## Screening of crystals of space group Cm for a target minimum direct gap

A minimum direct gap of 1.912 eV, within 0.090 eV, is sought among 11 crystals of space group Cm. For this purpose, the candidates are calculated individually with SIESTA at the LDA level. All calculations were performed on structures previously relaxed with r2SCAN.

The following table gives the known mean atomic mass of each candidate.

| candidate | mean atomic mass (u) |
|---|---|
| Al3InO6 | 29.18 |
| ScAlO3 | 23.99 |
| Y2Sc3Al3N8 | 31.61 |
| BaSrSb2O6 | 56.45 |
| AlGa2InO6 | 37.72 |
| Mg2SeS | 39.91 |
| MgZnCd4Te6 | 108.74 |
| ZrHfN2O | 62.75 |
| Ge3SnTe4 | 105.88 |
| Al2InBN4 | 29.45 |
| Si3Ge11 | 63.08 |

Earlier results for crystals of space group Cm show that those with a higher mean atomic mass mostly have a smaller minimum direct gap. This was used to guide the choice of candidates.

1. The calculation for Al2InBN4, chosen as the first candidate, gives 2.281 eV.
2. As the value exceeds the target, a candidate with a higher mean atomic mass is chosen, namely Mg2SeS (39.91 u), which yields 2.791 eV.
3. Against the expected tendency, Mg2SeS gives a value further from the target, so the mean atomic mass cannot be the sole criterion. Further calculations are performed. With the result above the target, ZrHfN2O is selected next for its higher mean atomic mass of 62.75 u. This yields 1.959 eV.

This crystal is thus the one sought, and no further candidates were calculated. In total, three runs were made.